We search 16 crystals that contain gallium for a bulk modulus of 49.0 GPa, within 5.0 GPa. Candidates are calculated one by one with MACE-MPA-0 in MACE 0.3.16. Each candidate's formation energy, taken from earlier calculations:

| candidate | formation energy (eV/atom) |
|---|---|
| Al6GaAs6P (R3m) | -0.4808 |
| ScGa2N3 (Cm) | -0.8669 |
| AlGa2Ag3O6 (C2/m) | -1.6115 |
| GaIn3As4 (P3m1) | -0.2597 |
| LuScGa2O6 (P-3m1) | -2.8877 |
| GaCuS2 (R-3m) | -0.3867 |
| ScGaCu2O4 (C2/m) | -1.9575 |
| AlGaFe2 (P4/mmm) | -0.1948 |
| Ga4In2Au3 (P-3m1) | -0.2289 |
| TbZn2Ga (Heusler) | -0.2951 |
| Ga5Sb4P (Imm2) | -0.1898 |
| GaIn5As4P2 (Pm) | -0.2471 |
| AlGa2As2P (P3m1) | -0.4276 |
| AlGaIn6N8 (P3m1) | -0.2094 |
| AlGaInN3 (P3m1) | -0.5633 |
| Sc5GaN6 (P-3m1) | -1.6404 |

A guide for crystals that contain gallium: when the formation energy is higher, the bulk modulus is mostly lower. Earlier results show this.

LuScGa2O6 is tried first. Its bulk modulus is 167.6 GPa.

That is too high. So we take a crystal with a higher formation energy: AlGaInN3, at -0.5633 eV/atom. It gives 155.9 GPa.

Since the value is too high, the next candidate has a higher formation energy. That is Ga5Sb4P, with -0.1898 eV/atom. Its result is 51.6 GPa.

That matches the target of 49.0 GPa. The search ends here.